Aim: find the biaxial strain in the (0001) plane at which TaVSiC (R3m) has a volume per atom of 13.01 Å³, within 0.01 Å³. The runs use MACE-MPA-0 in MACE 0.3.16. Worth bearing in mind that runs are limited to 0, +0.75, +1.5 and +2.25 %.

A first calculation at +0.75 % comes out at 13.09 Å³.

Current result too high. Physically, stretching a crystal usually gives it more volume. That points towards 0 %, which returns 13.01 Å³. This meets the target of 13.01 Å³ to within the tolerance, and the search ends.